### The hunt for a set band gap among crystals of two elements

Which of 11 crystals of two elements has a band gap of 1.20 eV, within 0.20 eV? Calculations with LDA+SOC in GPAW, one candidate at a time, can find out. The atoms sit where a prior relaxation with r2SCAN+D3(BJ) placed them. Known values of mean atomic mass for all candidates are collected below.

```
candidate          mean atomic mass (u)
TiSe2 (P6_3/mmc)                   68.6
H2S (P4_2nm)                       11.4
In2S3 (R-3m)                       65.2
GaSe (R3m)                         74.3
In2Te3 (R-3m)                     122.5
HBr (I4mm)                         40.5
WS2 (R3m)                          82.7
YI (P-3m1)                        107.9
TiSe2 (CdI2 type)                  68.6
BeCl2 (Ibam)                       26.6
YBr (P-3m1)                        84.4
```

Previous results offer a hint for crystals of two elements: where the mean atomic mass is higher, the band gap is mostly smaller.

The first candidate is TiSe2 (P6_3/mmc), and its band gap comes out as 0.00 eV.

Below the target, then. Next in line is In2S3, chosen for its lower mean atomic mass of 65.2 u, and it gives 0.47 eV.

Since the value is below the target, HBr follows, its mean atomic mass of 40.5 u being lower. It returns 3.60 eV.

In the end, no crystal turned up. Between 40.5 u and 65.2 u is where the mean atomic mass of the sought crystal ought to fall, according to both the rule behind the search and the values obtained so far, but every candidate not yet tried lies outside that band. The best near miss was In2S3, at 0.47 eV.